## Finding the biaxial strain in the (0001) plane at which Si3N4 (P6_3/m) has the desired mean nearest-neighbour distance

For Si3N4 (P6_3/m), the biaxial strain in the (0001) plane is sought at which the mean nearest-neighbour distance equals 1.7389 Å to within 0.0009 Å. The calculations use PBEsol+D3(BJ) in SIESTA. Calculations are possible at -1, -0.5, 0, +0.5 and +1 % and at no other settings.

The initial run at 0 % gives a value of 1.7340 Å. The value obtained is too low. Physically, stretching a crystal usually moves its atoms apart. The search accordingly proceeds to +0.5 %, with a result of 1.7388 Å. The target is 1.7389 Å, and this result falls within the tolerance. The search ends after two runs.